## Tuning the surface energy of Nb2AsP (Pmm2) by thickness of a film with (100) faces

Target: a surface energy of 2.410 J/m² for Nb2AsP (Pmm2), within 0.005 J/m². The setting varied is thickness of a film with (100) faces, and the surface energy is calculated with PET-OMAD-S using UPET 0.3.1. Runs are available only at 5.1, 8.4, 11.8 and 15.2 Å.

The first run, at 5.1 Å, gives 2.470 J/m². The first run used the setting at one end of the range, and its value came out too high. Only settings on one side remain, so 11.8 Å is next. It gives 2.381 J/m².

The runs at 5.1 Å and 11.8 Å fall on either side of the target. At 8.4 Å, in between, the value is 2.408 J/m². This lies within tolerance of the target of 2.410 J/m², and the search ends after three runs.